The target is a volume per atom of 19.894 Å³ for Al2CdS4 (spinel), within 0.200 Å³, and the variable to adjust is the share of S replaced by Se. Each run was a calculation with LDA in VASP 6.6.1. Because the available runs cover just 0, 37.5, 62.5, 87.5 and 100 %, the question can only be answered to the resolution of these settings.

A first run was made at 0 %, and the result is 18.841 Å³. The first run used the setting at one end of the available range, and the value it gave was too low. This meant that only the settings on one side of it were left to try, so the next run used 37.5 %, which gave 19.988 Å³. As this falls within the tolerance, no further runs were needed.